The aim was to find, among 11 indium-doped crystals, one whose change in volume per atom is 3.138 % to within 0.100 %. I used PET-OMAD-S in UPET and calculated one candidate at a time.

Earlier calculations give the distance to the site's neighbours of all candidates, as listed below.

```
candidate,crystal structure,defect,mean distance to neighbours (Å)
IrSnSe,P2_1/c,"In-doped, cell of 36 atoms",2.7299
Si5Ge3,Cm,"In-doped, cell of 32 atoms",2.5287
Si3Sn,P-6m2,"In-doped, cell of 32 atoms",2.5460
Rh3IrO8,C2/m,"In-doped, cell of 24 atoms",2.0924
Si3C,R3m,"In-doped, cell of 28 atoms",2.3150
CdHgTeSe,R3m,"In-doped, cell of 28 atoms",2.7483
WSiC2,P6_3mc,"In-doped, cell of 32 atoms",2.1661
CoPtO2,R-3m,"In-doped, cell of 28 atoms",2.0892
Mg5Ge,R32,"In-doped, cell of 24 atoms",3.1233
SiSn,R3m,"In-doped, cell of 30 atoms",2.7429
ZnGeO3,R3c,"In-doped, cell of 40 atoms",2.0695
```

I relied on a trend seen in earlier results for indium-doped crystals: where the distance to the site's neighbours is larger, the change in volume per atom mostly falls.

For the first candidate, In-doped Si3Sn, the change in volume per atom is 1.800 %. That is too low, so I turned next to a crystal with a smaller distance to the site's neighbours: In-doped WSiC2, whose distance to the site's neighbours is 2.1661 Å. It gives 3.091 %. This is the crystal sought, with a value that matches 3.138 % within the tolerance.